## Finding the biaxial strain in the (001) plane at which WMo2 (C2/m) attains a target in-plane stress

The question here is at which biaxial strain in the (001) plane the in-plane stress of WMo2 (C2/m) reaches -11.5 GPa, within 1.0 GPa. I answered it with PBEsol calculations in GPAW. I could run the calculations only at the following settings: -2, -1, +1 and +2 %.

My first calculation was made at +2 % and gave 9.1 GPa. The last result was too high, and because more stretching needs more tensile stress, the following run used -1 %. It returned -5.3 GPa. According to a linear estimate, the target lies at about -2.3 %. The run at -2 %, as close to this as the settings allow, gave -10.9 GPa. The result meets the target of -11.5 GPa within the tolerance, which ended the search after three runs.